We want the pressure at which BaSrCd4As4 (P-3m1) has a band gap of 0.26 eV, to within 0.01 eV. The runs use PBE in VASP 6.6.1. The available settings are 0, 0.5, 1 and 2 GPa. There are no runs at any other setting.

The first calculation, at 0 GPa, yields 0.15 eV. Too low at an extreme setting means the search can only move one way. The next run uses 1 GPa and returns 0.21 eV. A linear estimate from the last two runs gives about 1.83 GPa. The closest available setting is 2 GPa, and it gives 0.26 eV. Inside the tolerance. The search finishes after three runs.